At which pressure does the volume per atom of MgZnTe2 (R3m) reach 29.977 Å³, to within 0.050 Å³? We answer this with PET-MAD-S 1.6 calculations in UPET. The set of possible settings is limited to 0, 0.5, 1 and 1.5 GPa.

We start at 0 GPa and obtain 31.022 Å³. Because pressure lowers the volume per atom, a value that is too high calls for 1 GPa next. This run gives 30.290 Å³. A linear estimate from the last two runs puts the target near 1.43 GPa. We run at 1.5 GPa, the closest setting available, and get 29.955 Å³. This meets the target of 29.977 Å³ within the tolerance, so no further runs are needed. In total the search took three runs.